# A crystal with a target change in volume per atom among gallium-doped crystals

Among 10 gallium-doped crystals, a crystal with a change in volume per atom of -1.839 % is sought, with a tolerance of 0.200 %. Each candidate is calculated in turn, using MACE-MPA-0+D3(BJ) in MACE 0.3.16.

Earlier calculations provide the distance to the site's neighbours of the candidates. The following table summarises them.

| candidate | crystal structure | defect | mean distance to neighbours (Å) |
|---|---|---|---|
| ZrSiC2 | R3m | Ga-doped, cell of 28 atoms | 2.2076 |
| Zn3CdS4 | P3m1 | Ga-doped, cell of 32 atoms | 2.2984 |
| SnS2 | CdI2 type | Ga-doped, cell of 27 atoms | 2.4997 |
| ZnIn2SnAs4 | I-42m | Ga-doped, cell of 32 atoms | 2.5013 |
| SnSbPS6 | R3 | Ga-doped, cell of 36 atoms | 2.5205 |
| Mg2TiSiO6 | R3 | Ga-doped, cell of 40 atoms | 1.9816 |
| Ti3Si3N8 | P-6 | Ga-doped, cell of 42 atoms | 1.9137 |
| MoSe2 | P6_3/mmc | Ga-doped, cell of 24 atoms | 2.5601 |
| Si3GeO8 | Cmmm | Ga-doped, cell of 24 atoms | 1.9352 |
| Mg3Zn2O5 | R-3m | Ga-doped, cell of 40 atoms | 2.0580 |

The choice of candidates rests on earlier results for gallium-doped crystals. In these, the change in volume per atom is mostly smaller where the distance to the site's neighbours is larger.

The first candidate is Ga-doped Mg3Zn2O5. Its change in volume per atom comes out as 1.044 %.

Since the result is too high, Ga-doped SnS2 is chosen next for its larger distance to the site's neighbours of 2.4997 Å. It yields -1.615 %.

A straight line through the last two points indicates a distance to the site's neighbours of about 2.5369 Å, and Ga-doped SnSbPS6, whose distance to the site's neighbours of 2.5205 Å is the nearest among the rest, returns -1.849 %.

The target was -1.839 %, and this result lies within the tolerance. This crystal is therefore the one that was sought.